### Which of the crystals that contain magnesium has the required formation energy

Exercise: which of 15 crystals that contain magnesium has a formation energy of -1.14 eV/atom, within 0.10 eV/atom? The formation energy is calculated one candidate at a time with PBEsol in VASP. The volume per atom of each candidate is known from earlier calculations and is listed below.

| candidate | structure | volume per atom (Å³) |
|---|---|---|
| Mg4CdO5 | I-4m2 | 12.712 |
| LaMgGa | P-6m2 | 24.769 |
| BaMg2As2 | P-3m1 | 26.418 |
| MgAlIn3CdO8 | R3m | 12.546 |
| MgTi2GeO6 | R3 | 10.872 |
| Cs4MgAs2Cl12 | R-3m | 28.790 |
| MgHfInC | P-6m2 | 17.617 |
| MgSe | NiAs type | 20.286 |
| Mg4Te2SeS | Pmm2 | 28.510 |
| Mg4TlSb | R-3m | 25.793 |
| Mg2Zn2SiSnO8 | C2/m | 10.811 |
| MgSiO3 | R-3 | 8.835 |
| Mg4ZnSnO6 | P2/m | 10.579 |
| MgAg2SiTe4 | Aem2 | 30.566 |
| Mg3AlGaO6 | R3m | 10.867 |

Among crystals that contain magnesium, a larger volume per atom mostly goes with a higher formation energy, according to earlier results. The search uses this rule.

1. The first run concerns MgSiO3 and gives -2.87 eV/atom.
2. The result falls short of the target. We therefore choose LaMgGa, whose volume per atom is larger (24.769 Å³), and obtain -0.37 eV/atom.
3. A linear estimate based on the last two runs points to a volume per atom of about 19.861 Å³. MgSe, at 20.286 Å³, is the nearest remaining choice and gives -1.26 eV/atom.

The search stops here after three runs. The rule and the data collected up to this point place the volume per atom of the wanted crystal between 20.286 Å³ and 24.769 Å³, and none of the remaining candidates falls in that range. Of all results, MgSe's value of -1.26 eV/atom came closest.